This section searches 12 crystals of four elements for a density of 7.1 g/cm³ within 0.2 g/cm³. Each candidate is calculated in turn with PBE+D3(BJ) in VASP 6.6.1. Each candidate comes with a known mean atomic mass, collected in the table below.

| candidate | structure | mean atomic mass (u) |
|---|---|---|
| ScIn2AsP2 | P-6m2 | 69 |
| ZrP2H2O6 | P-3m1 | 23 |
| SnBiSbS4 | I-4m2 | 83 |
| ScBiPI | P3m1 | 103 |
| LiNbSe2O7 | Cmcm | 34 |
| NbW3Se7S | P3m1 | 102 |
| SnBi2Sb2Te7 | P-3m1 | 139 |
| TaSnTeS3 | P3m1 | 87 |
| ZrWTe2S2 | Pm | 99 |
| PtMoTe2S2 | P-6m2 | 102 |
| Hf2TiSnS8 | P2/m | 65 |
| AlAgSeO | R3m | 57 |

For crystals of four elements, earlier results link a higher mean atomic mass to a mostly higher density, and the search relies on this link. We begin with LiNbSe2O7, which gives 4.2 g/cm³. Since the result is too low, the next candidate has a higher mean atomic mass. We choose TaSnTeS3 (87 u) and obtain 6.6 g/cm³. A straight line through the last two results crosses the target at a mean atomic mass near 98 u. We therefore calculate ZrWTe2S2, whose mean atomic mass of 99 u is closest, and get 7.0 g/cm³. This crystal is the one the search looks for, so it ends here.